At which biaxial strain in the (001) plane does the density of states near the Fermi level of Ti4VCrC4 (C2/m) reach 0.50 states/eV per atom, within 0.01 states/eV per atom? Calculations with r2SCAN in the unnamed code answer this. These calculations use structures relaxed with LDA. We can run at -3.6, -2.4, -1.2 and 0 % and at no other setting.

The run at 0 % comes first and gives 0.58 states/eV per atom. With the first run at an extreme setting and its value too high, the search can only continue to one side. −2.4 % gives 0.50 states/eV per atom. This lies close enough to the target of 0.50 states/eV per atom, and the search is complete after two runs.